# NaInO2 (R-3m): band gap as controlled by biaxial strain in the (0001) plane

Target: a band gap of 1.70 eV ± 0.01 eV for NaInO2 (R-3m). The setting varied is biaxial strain in the (0001) plane, and each run is a PBEsol calculation in ABINIT 10.8.3. The available settings are limited to 0, +1.2, +2.4 and +3.6 %.

A first calculation at 0 % returns 1.98 eV.

The first run used a setting at one end of the available range, and its value was too high. Only settings on one side therefore remain, and the next is +2.4 %, which gives 1.84 eV.

Still short of the target, though heading the right way. Continuing to +3.6 % gives 1.70 eV.

This is within the tolerance of the target, so the search ends here.